The question is which biaxial strain in the (001) plane brings the density of Sn (I4_1/amd) to 7.165 g/cm³, within 0.020 g/cm³. It is answered by PBE+D3(BJ) calculations carried out with Quantum ESPRESSO 7.5. Runs are available at -1, 0, +1 and +2 % and at no intermediate or further settings.

At 0 %, the first calculation gives 7.268 g/cm³. So far the result is too high. From physics, stretching a crystal usually lowers its density. Accordingly, +1 % was run next, and it gave 7.161 g/cm³. Since this is close enough to 7.165 g/cm³, the search is complete.